Which of 9 crystals of space group C2/m that contain oxygen has a band gap of 3.058 eV, within 0.100 eV? We calculate band gap for one candidate at a time, at the PBE+D3(BJ) level with VASP. Geometry relaxation had been carried out with PBEsol before these calculations.

The table below lists the known mean atomic mass of every candidate.

| candidate | mean atomic mass (u) |
|---|---|
| AlInO3 | 37.96 |
| Al4SnO8 | 27.28 |
| SiGeO4 | 27.45 |
| Cd2As2O7 | 44.24 |
| AgBiO2 | 87.21 |
| Li2AlGaO4 | 21.82 |
| Li3AlGa2O6 | 23.60 |
| Cu2As2O7 | 35.36 |
| Si3GeO8 | 23.74 |

For crystals of space group C2/m that contain oxygen, earlier results show that a higher mean atomic mass mostly goes with a smaller band gap. This trend guides the choice of the next candidate.

For Si3GeO8, the first candidate, the calculated band gap is 3.909 eV. A higher mean atomic mass is needed, and Cu2As2O7 (35.36 u) is calculated next, returning 0.000 eV. Following a straight line through the last two results points to a mean atomic mass of roughly 26.27 u. The nearest candidate, Al4SnO8 with 27.28 u, gives 3.598 eV. From a straight line through the two latest points, the target lies near a mean atomic mass of 28.49 u. We calculate SiGeO4, at 27.45 u, and obtain 2.998 eV. Matching the target of 3.058 eV, this crystal is the one sought, found after four runs.